### Adjusting share of In replaced by Ga to reach a chosen density in InSe (I4/mcm)

The aim of this search is to find the share of In replaced by Ga at which the density of InSe (I4/mcm) reaches 6.00 g/cm³, within 0.03 g/cm³. Each setting is checked by a calculation with PBEsol in the unnamed code. Runs are possible only at the following settings: 0, 25, 50, 87.5 and 100 %.

Starting at 0 %, the workflow obtains 6.09 g/cm³. With the starting setting at the edge of what is available and its result above the target, the search can only proceed in one direction. It moves to 25 %, where the calculation returns 5.99 g/cm³. This result lies within the tolerance around the target of 6.00 g/cm³, so the search stops here after two runs.